### Finding a crystal with a set refractive index among crystals that contain nitrogen

Which of 9 crystals that contain nitrogen reaches a refractive index of 1.89, within 0.02? We answer this with r2SCAN+D4 in the unnamed code, calculating one candidate at a time.

The following table lists the band gap for each candidate, taken from earlier calculations.

```
candidate        band gap (eV)
SiBPN4 (R3)               4.81
GaN (P6_3/mmc)            1.97
CaMg5N4 (C2)              1.68
InAlN2 (P-4m2)            1.57
LiH2N (I-4)               3.95
HgH4C3I2N (P-1)           2.53
Zn2GaPN4 (I-4)            2.94
Ga4CN2O (I-42m)           2.04
AlN (wurtzite)            4.95
```

Earlier results for crystals that contain nitrogen show that those with a larger band gap mostly have a lower refractive index. This guides the choice among the candidates.

First, we calculate HgH4C3I2N and obtain 1.92.

That is too high, so the next candidate has a larger band gap: Zn2GaPN4, at 2.94 eV. It gives 2.26.

Against the rule of thumb, Zn2GaPN4 lands further from the target. The band gap alone does not decide the outcome. Since the value is too high, we move to a larger band gap and calculate SiBPN4 (4.81 eV), which yields 1.88.

With this result inside the tolerance, the search is complete.